At which uniaxial strain along z does the shortest interatomic distance of ZnSnAs2 (chalcopyrite) come to 2.469 Å, within 0.001 Å? I answered this with calculations using PBEsol in the unnamed code. Only 0, +0.75, +1.5, +2.25 and +3 % can be used as settings.

A first run at 0 % results in 2.449 Å. At this point the result was too low. It is known that stretching a crystal usually moves its atoms apart, so the next run used +0.75 % and gave 2.456 Å. A linear estimate from the last two points gives about +2.14 %, so I chose the nearest available setting, +2.25 %. This yields 2.469 Å. The value is within the tolerance, so the search was complete after three runs.